This search determines the isotropic strain that gives Ga2O3 (corundum) a shortest interatomic distance of 2.008 Å within 0.003 Å. Each run is a PBE calculation in the unnamed code. Only the following settings can be computed: 0, +0.75, +2.25 and +3 %.

Starting at 0 %, the result is 1.952 Å.

So far the result is too low. It is known that stretching the lattice lengthens the bonds. This points to +2.25 % as the next setting, and it gives 1.996 Å.

The last two runs define a straight line that meets the target at about +2.86 %. Running at the nearest available setting, +3 %, gives 2.010 Å.

This run is within the tolerance. No further settings are tried.

Runs described in this section are collected below in the order they were carried out.

| strain (%) | shortest distance (Å) |
|---|---|
| 0 | 1.952 |
| 2.25 | 1.996 |
| 3 | 2.010 |